For LiScS2 (P3m1), I look for the biaxial strain in the (0001) plane at which the minimum direct gap comes to 1.49 eV, within 0.01 eV, using PBE+D3(BJ) in VASP 6.6.1. Keep in mind that the setup allows 0, +0.5, +1 and +1.5 % and nothing else.

The first result, at +1 %, is 1.62 eV. Too high so far, and one point does not show which way to move. A second run at +0.5 % gives 1.55 eV.

Drawing a straight line through the last two results, I expect the target near +0.07 %. I run the nearest available setting, 0 %, and get 1.49 eV. That result is close enough to 1.49 eV, and the search ends after three runs.